Sequential r2SCAN+D3(BJ) calculations in GPAW 26.7.0 are used to identify, among 10 crystals that contain aluminium, a crystal with a band gap of 4.816 eV within 0.200 eV. All structures had been relaxed with r2SCAN prior to these calculations. The mean atomic mass of each candidate is known beforehand and listed below.

```
candidate        mean atomic mass (u)
AlSb (I-4m2)                    74.37
AlBN2 (Pmc2_1)                  16.45
AlGaIn2Sb4 (Cm)                101.67
AlGa4As3P2 (Cm)                 59.26
NaAlS2 (I-42d)                  28.52
Al3AsP2 (P-3m1)                 36.30
Al5Ga3N8 (Pm)                   28.51
AlAg (Cmmm)                     67.43
Al2PN (Pmc2_1)                  24.74
AlAuS2 (I-42d)                  72.02
```

Among crystals that contain aluminium, previous calculations indicate that those with a higher mean atomic mass mostly have a smaller band gap, which is used to select the next candidate. The search starts with AlGa4As3P2: 1.651 eV. The result is too low. Next is a crystal with a lower mean atomic mass: AlBN2, with 16.45 u. It gives 4.793 eV. As this result lies within tolerance of the target value, this crystal is the one sought.